The target is a mean nearest-neighbour distance of 2.0765 Å for LaFe2AsN (Cmcm), within 0.0010 Å. The setting to vary is biaxial strain in the (100) plane. Each run uses PBEsol in VASP 6.6.1. The settings at which a calculation may be performed are restricted to -1, 0, +1 and +2 %.

At +1 %, the first run yields 2.0700 Å.

So far the result was too low. It is known that stretching a crystal usually moves its atoms apart. That pointed to +2 % as the next setting. The run gave 2.0766 Å.

The value is close enough to the target. No further runs are needed.

An interpolation between the runs gives a setting of about +1.98 % for exactly 2.0765 Å.